### Tuning the minimum direct gap of ZnS (wurtzite) through the pressure

We search for the pressure that gives ZnS (wurtzite) a minimum direct gap of 2.66 eV within 0.02 eV. The minimum direct gap is calculated with LDA in GPAW. Only the settings 0, 2.5, 5 and 10 GPa are available for calculation.

The first run, at 0 GPa, gives 2.23 eV. A value that is too low at the end of the range leaves only one direction open. This was the case for the first run. The next run used 5 GPa. The calculation gave 2.46 eV.

A linear estimate from the last two runs places the target near 9.3 GPa. The run at 10 GPa, the nearest available setting, gives 2.65 eV. This result matches the target of 2.66 eV within the tolerance. The search ends here, after three runs.